This section locates, by PBEsol calculations in Quantum ESPRESSO, the biaxial strain in the (001) plane for which the mean nearest-neighbour distance of YZn (CsCl type) equals 3.026 Å within 0.002 Å. Calculations are available only at -2, -1, 0, +1 and +2 %.

At 0 %, the first calculation yields 3.046 Å. The value so far is too high. Since stretching a crystal usually moves its atoms apart, the next run used -1 %, which gave 3.035 Å.

Drawing a straight line through the last two results gives about -1.8 % for the target. At -2 %, the nearest setting available, the result is 3.026 Å. With this, the search for 3.026 Å is complete after three runs.